Find the strain along [001] under uniaxial stress that brings the uniaxial stress of WMo (Cmmm) to 3.18 GPa within 0.60 GPa. Calculations use AM05 in SIESTA 5.4.2. We may carry out runs at -1.6, -0.8, +0.8 and +1.6 % and at no intermediate or additional settings.

At -0.8 % the result is -2.94 GPa. So far the result is too low, and more stretching needs more tensile stress. This points to +1.6 %, where we obtain 5.50 GPa.

A straight line through the two latest results meets the target near +0.94 %, so the next run is at +0.8 %: 2.81 GPa. That is close enough to the target, so we stop here.